To find the pressure at which CaZnTeSe (R3m) has a volume per atom of 23.2 Å³, within 0.2 Å³, a series of PET-MAD-S 1.6 calculations was run in UPET. Runs can be performed at 0, 1.5, 3 and 6 GPa, and at no settings in between.

At 1.5 GPa, the first calculation gives a value of 24.5 Å³. At this point the result is too high. It is known that pressure lowers the volume per atom. This points the search toward 6 GPa, where the value is 22.8 Å³.

The target lies between the results at 1.5 GPa and 6 GPa, so the next run is at 3 GPa, between the two. It gives 23.8 Å³. Both neighbouring settings, 3 GPa and 6 GPa, miss the tolerance, although the target of 23.2 Å³ lies between their results. The search therefore reports 6 GPa as the closest, with 22.8 Å³. Interpolating linearly between the two results gives an estimate of about 4.8 GPa.